We look for the crystal among 13 crystals of two elements whose band gap is 4.9 eV, within 0.3 eV, and calculate the band gap of one candidate at a time with HSE06@PBE in GPAW 26.7.0. All calculations start from structures that r2SCAN had already relaxed. Each candidate's mean atomic mass is known in advance, as the following table shows.

```
candidate,mean atomic mass (u)
SnSe (rock salt),98.8
Na2Te (antifluorite),57.9
B6P (R-3m),13.7
MgF2 (Pa-3),20.8
PbS (P6_3mc),119.6
CsSb (P2_1/c),127.3
GeO2 (P6_3/mmc),34.9
CdF2 (rutile),50.1
Y2O3 (R-3c),45.2
HgSe (P3_121),139.8
SnO2 (I4_1/amd),50.2
SiO2 (I-42d),20.0
Si3Sn (P-4m2),50.7
```

The search draws on a trend among crystals of two elements: in earlier results, those with a higher mean atomic mass mostly show a smaller band gap.

The first candidate is Y2O3, and its band gap is 6.1 eV.

Since the value is too high, the search moves to Na2Te, whose mean atomic mass is higher at 57.9 u. Its result is 2.8 eV.

From the last two results, a linear estimate places the target at a mean atomic mass of about 49.8 u. We choose CdF2, whose mean atomic mass of 50.1 u is nearest, and obtain 4.8 eV.

This crystal is the one the search looks for, so the search ends.